Search among crystals that contain zinc for a target band gap

To find which of 9 crystals that contain zinc reaches a band gap of 0.94 eV within 0.09 eV, we ran LDA calculations in CP2K, one candidate at a time.

Values of mean nearest-neighbour distance for all candidates were available from earlier calculations:

| candidate | structure | mean nearest-neighbour distance (Å) |
|---|---|---|
| ZnCO3 | R-3c | 1.44 |
| Zn2SO | P-4m2 | 2.07 |
| MgZn2S3 | P3m1 | 2.32 |
| ZnNiCu2 | P4/mmm | 2.48 |
| MgZn6O7 | R3m | 1.95 |
| Mg3Zn2S5 | I4/mmm | 2.53 |
| ZnGeN2 | R-3m | 2.06 |
| MgZnCdHg3Te6 | P1 | 2.71 |
| ZnSCl | P2_1/m | 2.35 |

Earlier results had shown that, for crystals that contain zinc, the mean nearest-neighbour distance and band gap mostly move in opposite directions, a larger mean nearest-neighbour distance going with a smaller band gap. This informed the choice.

The search began with ZnGeN2. Its band gap was 0.79 eV.

The result fell short of the target, so we went to MgZn6O7, whose mean nearest-neighbour distance of 1.95 Å is smaller. It gave 0.81 eV.

Since the result was too low, we chose ZnCO3, with a smaller mean nearest-neighbour distance (1.44 Å). Its result was 3.67 eV.

The search ended without a match. Based on the results so far and the rule that guided the search, the wanted crystal should have had a mean nearest-neighbour distance between 1.44 Å and 1.95 Å, but none of the untried candidates fell in that range. The closest result was that of MgZn6O7, at 0.81 eV.